Task: find the biaxial strain in the (001) plane at which the volume per atom of Bi2Sb2P3I3 (Cm) reaches 30.559 Å³, within 0.020 Å³. Calculations with PBE+D3(BJ) in VASP 6.6.1 answer this. The available settings are -1, -0.5, 0, +0.5 and +1 %, and nothing in between can be run.

Run one: −0.5 %, giving 30.279 Å³. Because stretching a crystal usually gives it more volume, a value that is too low calls for a move toward +0.5 %. There the result is 30.472 Å³. From the last two runs, a linear estimate gives roughly +0.95 %. +1 % is the nearest setting on offer, and it yields 30.546 Å³. Here the search ends, since the result is within the tolerance.